Goal: find which of 14 crystals of space group P-6m2 comes to a bulk modulus of 122.7 GPa, within 10.0 GPa. I ran PBEsol in the unnamed code, one candidate after another.

The table below gives the mean nearest-neighbour distance of each candidate, taken from earlier calculations.

| candidate | mean nearest-neighbour distance (Å) |
|---|---|
| Ti4AlSiN2 | 2.23 |
| TaNi6Si4 | 2.28 |
| Mo2AsN | 2.28 |
| Na2LiCuS2 | 2.51 |
| Cu6RhIr | 2.56 |
| YMg | 3.31 |
| Ba2Ag2BiAs | 2.99 |
| Zr2Mo3N5 | 2.18 |
| Ta3V2N5 | 2.14 |
| TiNbAlC | 2.30 |
| CaMg14Ta | 3.06 |
| W2P3 | 2.32 |
| ZrTiGe2 | 2.75 |
| Zr2Ta2VN5 | 2.19 |

I chose the next candidate using a trend from earlier results for crystals of space group P-6m2: where the mean nearest-neighbour distance is larger, the bulk modulus is mostly lower.

The first candidate is Mo2AsN, and its bulk modulus comes out as 265.4 GPa. Too high. I moved to ZrTiGe2, whose mean nearest-neighbour distance is larger at 2.75 Å, and got 121.2 GPa. This crystal fits the target within the tolerance, and I stopped the search after two runs.